Crystals of two elements screened for a given minimum direct gap

Among 10 crystals of two elements, we looked for a crystal with a minimum direct gap of 9.494 eV, within 0.300 eV. Each candidate was calculated separately with PBEsol+D3(BJ) in VASP. The crystal structures had been relaxed beforehand with r2SCAN+D3(BJ).

For all candidates, the mean atomic mass was available in advance, as listed in the following table.

| candidate | mean atomic mass (u) |
|---|---|
| CF4 (C2/c) | 18 |
| SnF4 (C2/c) | 39 |
| In2O3 (Cmc2_1) | 56 |
| SiF4 (C2/c) | 21 |
| C5Br4 (P2_1/c) | 42 |
| C5F4 (P2_1/c) | 15 |
| H4C5 (P2_1/c) | 7 |
| GeF4 (C2/c) | 30 |
| In2Se3 (Cmc2_1) | 93 |
| C5Cl4 (P2_1/c) | 22 |

Earlier results for crystals of two elements showed that those with a higher mean atomic mass mostly had a smaller minimum direct gap, and this guided the choice of candidates.

1. The calculation for the first candidate, In2Se3, gave 0.648 eV.
2. The result was below the target, and we moved to a lower mean atomic mass with CF4 (18 u), which gave 9.557 eV.

With this result close enough to 9.494 eV, the search among the crystals was complete.